Among 8 crystals of three elements, one with an effective hole mass of 0.63 mₑ (tolerance 0.02 mₑ) is sought. Candidates are calculated one after the other with r2SCAN+D4 in VASP 6.6.1. The geometries were taken from an earlier relaxation with r2SCAN.

The following table lists the band gap of each candidate, taken from earlier calculations.

```
candidate  structure  band gap (eV)
Ca5ZnO6        P-6m2            2.7
AlIn3N4           Pm            0.7
Be7HgTe8          Pm            1.4
Al3SbAs2          Cm            1.3
CaCu2O2     I4_1/amd            1.7
MgZnSe2          R3m            2.2
ZnCd3Se4        P2_1            1.2
Al5GaN6         P31m            4.4
```

Earlier results for crystals of three elements show that those with a larger band gap mostly have a larger effective hole mass. This guides the choice of the next candidate.

A first calculation, for AlIn3N4, yields 0.28 mₑ. To bring the value up, we go to a larger band gap. The candidate ZnCd3Se4, at 1.2 eV, gives 0.28 mₑ. This is too low, so a crystal with a larger band gap is next: CaCu2O2, whose band gap is 1.7 eV. It gives 0.62 mₑ. The search is complete after three runs, with this crystal as the result.